Problem: find one of 14 crystals that contain cadmium with a formation energy of -1.79 eV/atom, allowing 0.06 eV/atom. Calculations use r2SCAN in the unnamed plane-wave code, one candidate at a time.

The table lists the volume per atom of every candidate, taken from earlier calculations.

| candidate | structure | volume per atom (Å³) |
|---|---|---|
| Mg3Zn2CdO6 | P31m | 12.5 |
| MgCd2HgSe4 | I-42m | 28.3 |
| GaInCdO4 | Imma | 12.6 |
| ZnCdSeS | Pmm2 | 23.9 |
| Ca3Zn2CdSe3S3 | P31m | 27.9 |
| CdPb3Te2Se2 | R3m | 30.3 |
| YCdPt2P | P4/nmm | 19.4 |
| Lu2CdSiO6 | R-3 | 11.5 |
| In2CdF4 | I4/mmm | 18.6 |
| Cd2As2O7 | C2/m | 13.8 |
| ZnGaIn3CdO8 | R3m | 12.7 |
| Cd5HgTe4Se2 | P3m1 | 33.1 |
| MgCdSe2 | Cm | 27.5 |
| Ba4TlCdSn2 | R-3m | 38.2 |

Earlier results for crystals that contain cadmium show that those with a larger volume per atom mostly have a higher formation energy. This guides the choice of the next candidate. We begin with Lu2CdSiO6 and obtain -2.96 eV/atom. The result is below target, so a larger volume per atom is called for. MgCdSe2 has 27.5 Å³ and comes out at -1.11 eV/atom. Linear estimate from the last two points: a volume per atom of about 21.6 Å³. The closest remaining candidate is YCdPt2P, at 19.4 Å³, which gives -0.71 eV/atom. The rule of thumb fails for YCdPt2P: its result is further from the target. The volume per atom does not account for everything, so the search goes on. Being too high, this led us to a candidate with a smaller volume per atom, namely Mg3Zn2CdO6 (12.5 Å³), for which the calculation gives -2.17 eV/atom. A straight line through the last two results puts the target at a volume per atom of about 14.3 Å³. Of the remaining candidates, Cd2As2O7 comes nearest (13.8 Å³). It gives -1.42 eV/atom. The result exceeds the target. We therefore choose GaInCdO4, whose volume per atom is smaller (12.6 Å³), and obtain -1.76 eV/atom. The search therefore ends with this crystal.